**Finding the strain along [11-20] under uniaxial stress that gives Ti2TaSiC2 (P-6m2) a chosen volume per atom**

For Ti2TaSiC2 (P-6m2), we look for the strain along [11-20] under uniaxial stress that brings the volume per atom to 11.743 Å³, allowing a tolerance of 0.006 Å³. Each run is an LDA calculation in GPAW. Only the following settings can be computed: -0.8, 0, +0.8 and +1.6 %.

We start with 0 % and obtain 11.779 Å³. The result is too high. Physics helps with the next choice here: stretching a crystal usually gives it more volume. Following this, we move to -0.8 %, which gives 11.739 Å³. This is within the tolerance, so the search ends here.